### Crystals that contain palladium with a prescribed maximum atomic spin moment

Search among 14 crystals that contain palladium for a maximum atomic spin moment of 3.7 μB, within 0.1 μB. Each candidate is calculated separately with PBEsol, using GPAW.

Previous calculations provide the mean nearest-neighbour distance of all candidates. They are collected in the following table.

| candidate | structure | mean nearest-neighbour distance (Å) |
|---|---|---|
| MnCoPdPt | P4mm | 2.637 |
| Co2Ag5Pd2Sn3 | P3m1 | 2.624 |
| FePd | CsCl type | 2.603 |
| Co2PdPt | P2_1/m | 2.543 |
| FeCoNiPd | P2/m | 2.535 |
| MnNiPdGe | F-43m | 2.575 |
| FeCo2Ni4Pd | P-4m2 | 2.470 |
| Co2NiPd | P4/mmm | 2.484 |
| CoNiPdPt | Pmmm | 2.602 |
| MnPd2Ge | Heusler | 2.653 |
| PdRuSi | P-62m | 2.406 |
| MnNiPdPt | Pmmm | 2.638 |
| FePd2Pt | Heusler | 2.654 |
| MnPd3 | Cu3Au type | 2.728 |

Among crystals that contain palladium, a larger mean nearest-neighbour distance has mostly gone with a larger maximum atomic spin moment in earlier results. The search uses this as a guide.

PdRuSi is calculated first and gives 0.2 μB. The last result is too low, so the next candidate has a larger mean nearest-neighbour distance: MnPd3, with 2.728 Å. It gives 3.7 μB. This is the crystal that was looked for. The search took two runs.